### Biaxial strain in the (0001) plane as a control parameter for the volume per atom of ZnS (wurtzite)

The aim here is to find the biaxial strain in the (0001) plane at which the volume per atom of ZnS (wurtzite) equals 19.188 Å³ to within 0.040 Å³. The calculations use PBEsol as implemented in GPAW. Calculations are available only at 0, +1, +2 and +3 %.

Beginning at +1 %, the calculation returns 19.473 Å³.

So far the value is too high. It is known that stretching a crystal usually gives it more volume. The next run accordingly used 0 % and obtained 19.207 Å³.

The result is close enough to 19.188 Å³ to lie within the tolerance, so the search stops here.